Which of 11 crystals of space group C2/m that contain carbon had a density of 5.43 g/cm³, within 0.30 g/cm³? To find out, we calculated the density of one candidate at a time, using SevenNet-l3i5 in SevenNet.

The table below lists the mean atomic mass of each candidate, which was already known before the search.

| candidate | mean atomic mass (u) |
|---|---|
| TiTa2NbC4 | 68.8 |
| Ti3CN2 | 30.6 |
| Ta2CrC3 | 75.0 |
| Zr6B5C | 51.1 |
| Cr2Mo2C3 | 47.4 |
| Ca4TeCI2 | 69.2 |
| Ti2CN | 30.4 |
| Zr6P5C | 59.5 |
| Ta2NbC3 | 81.8 |
| HfTa2NbC4 | 85.2 |
| Hf2CN | 95.7 |

We used a trend seen in earlier results for crystals of space group C2/m that contain carbon: those with a higher mean atomic mass mostly had a higher density. This guided which candidate we picked.

1. The first candidate was TiTa2NbC4, and its density came out as 10.34 g/cm³.
2. This was too high, so next we chose a crystal with a lower mean atomic mass: Ti2CN, whose mean atomic mass is 30.4 u. It gave 5.10 g/cm³.
3. From a linear estimate through the last two points, the target lay near a mean atomic mass of 32.8 u. The nearest candidate left was Ti3CN2, with 30.6 u. Its result was 5.17 g/cm³.

The value lay within the tolerance, so this crystal was the one, and the search was complete after three runs.